The question is which of 10 crystals of space group P4_12_12 has a mean nearest-neighbour distance of 2.401 Å, within 0.030 Å. The mean nearest-neighbour distance is calculated for one candidate at a time with MACE-MPA-0 in MACE 0.3.16.

For each candidate, the mean atomic mass is known in advance:

| candidate | mean atomic mass (u) |
|---|---|
| LiGaO2 | 27 |
| GeO2 | 35 |
| GeSe2 | 77 |
| LiAlO2 | 16 |
| SiO2 | 20 |
| LiScO2 | 21 |
| TeO2 | 53 |
| GeS2 | 46 |
| ZnP4 | 38 |
| CO2 | 15 |

Among crystals of space group P4_12_12, a higher mean atomic mass mostly goes with a larger mean nearest-neighbour distance. This rule comes from earlier results. It is used to pick the next candidate.

The first candidate is GeO2. Its mean nearest-neighbour distance comes out as 1.763 Å. The result falls short. Next comes GeSe2, with a higher mean atomic mass of 77 u. The calculation gives 2.380 Å. This crystal is the one that was looked for.